Aim: find the strain along [111] under uniaxial stress at which the mean nearest-neighbour distance of MgS (zinc blende) reaches 2.4500 Å, within 0.0005 Å. Calculations with r2SCAN in VASP 6.6.1 answer this. Calculations can be done at -0.75, 0, +0.75 and +1.5 % and at no other setting.

First run at 0 %. Result: 2.4481 Å.

The value is too low. We know that stretching a crystal usually moves its atoms apart. So we move to +0.75 %. The result is 2.4497 Å.

This matches 2.4500 Å within the tolerance. The search stops after two runs.